Calculations with PBE, run in SIESTA, are used to find the biaxial strain in the (001) plane that gives K2AuAs (Cmcm) a minimum direct gap of 1.112 eV within 0.006 eV. Runs may be made at -2, -1, 0, +1 and +2 %. No other settings are possible.

A first run is made at 0 %. It gives 1.080 eV.

Too low. With one run only, the direction is unclear, and a second run at +1 % is made. It yields 1.110 eV.

This result, 1.110 eV at +1 %, meets the target of 1.112 eV. The search ends after two runs.